# Screening crystals of three elements for bulk modulus

This section identifies which of 9 crystals of three elements has a bulk modulus of 67.29 GPa, within 9.00 GPa. The bulk modulus is calculated for one candidate at a time with PET-OMAD-S in UPET.

Values of mean nearest-neighbour distance for the candidates, obtained in earlier calculations, are collected in the table below.

| candidate | mean nearest-neighbour distance (Å) |
|---|---|
| ZnHg3Te4 (P-4m2) | 2.756 |
| Sc3Ni2Pt (P-3m1) | 2.711 |
| TiWO4 (Cmmm) | 1.972 |
| SiSn3Pb6 (R3m) | 2.847 |
| Li3HF2 (C2/c) | 1.996 |
| K2BrCl (P4/mmm) | 3.204 |
| K3AgCl4 (Pm-3m) | 3.008 |
| Nb8C5N (Cmmm) | 2.159 |
| Y3Al4Ni (Im-3m) | 2.976 |

The choice of candidates rests on a trend seen in earlier results for crystals of three elements, where a larger mean nearest-neighbour distance mostly comes with a lower bulk modulus.

1. Calculated first, Nb8C5N has a bulk modulus of 245.58 GPa.
2. The value lies above the target. The search therefore moves to Y3Al4Ni, with a larger mean nearest-neighbour distance of 2.976 Å, and obtains 69.19 GPa.

The result matches the target of 67.29 GPa within the tolerance, so this is the crystal that was looked for.